The aim is to locate the thickness of a film with (101) faces for which the ionisation energy of TiO2 (I4_1/amd) comes to 8.70 eV within 0.02 eV, using HSE06 in the unnamed plane-wave code. Runs are only possible at 3.5, 7, 10.5 and 14 Å, so the answer has to come from one of those settings.

A first calculation at 10.5 Å comes out at 8.55 eV. That is too low, and since a single run does not show which way to go, a second run was made at 14 Å, giving 8.47 eV. Since the value moved away from the target, 3.5 Å on the opposite side comes next and gives 8.89 eV. The target lies between the results at 3.5 Å and 10.5 Å, so the next run is at 7 Å, in between, and it gives 8.70 eV. That falls within the tolerance, so no further runs are needed.